**Among crystals that contain strontium, a crystal with the wanted transverse speed of sound**

This section searches 11 crystals that contain strontium for one whose transverse speed of sound is 1.686 km/s, within 0.080 km/s. Each candidate is calculated in turn with SevenNet-l3i5 in SevenNet. The following table lists the mean nearest-neighbour distance of each candidate, taken from earlier calculations.

| candidate | mean nearest-neighbour distance (Å) |
|---|---|
| Sr2NbSnO6 (P4/mmm) | 2.225 |
| Sr4Li4AlSn3 (P3m1) | 3.107 |
| Ba2SrTi3O9 (P-3m1) | 2.165 |
| SrCd (CsCl type) | 3.533 |
| SrCa2N2 (P-3m1) | 2.491 |
| Ba2SrNb3O9 (P4/mmm) | 2.229 |
| Sr2MgB2S6 (C2/m) | 2.105 |
| SrS (rock salt) | 3.031 |
| BaSrHgP2 (Cmc2_1) | 2.834 |
| SrHfO3 (cubic perovskite) | 2.242 |
| SrTi2PbO6 (Fm-3m) | 2.142 |

Since earlier results for crystals that contain strontium show that those with a larger mean nearest-neighbour distance mostly have a lower transverse speed of sound, the mean nearest-neighbour distance of each candidate offered a guide to where its transverse speed of sound would lie. SrCa2N2 is calculated first. Its transverse speed of sound is 2.793 km/s. The result is too high. Turning to a larger mean nearest-neighbour distance, the next candidate is Sr4Li4AlSn3 (3.107 Å), which gives 1.952 km/s. This is too high, so a crystal with a larger mean nearest-neighbour distance is next: SrCd, whose mean nearest-neighbour distance is 3.533 Å. It gives 1.714 km/s. The search ends here, as this crystal is the one that was looked for.